The aim is to find the biaxial strain in the (001) plane at which ZnTe (zinc blende) reaches a density of 5.887 g/cm³, to within 0.009 g/cm³. We use revPBE+D3(BJ) calculations, run in CP2K. The workflow supports runs at -3.6, -2.4, -1.2 and 0 % and at no other settings.

We start at 0 %, which gives 5.770 g/cm³. With the value too low at this point, the physics helps: stretching a crystal usually lowers its density. Following that, the next setting is −1.2 %, which gave 5.828 g/cm³. A straight line through the last two runs reaches the target at about −2.4 %. The nearest available setting is −2.4 %, which gives 5.889 g/cm³. This meets the target of 5.887 g/cm³ within the tolerance, so no further runs are needed.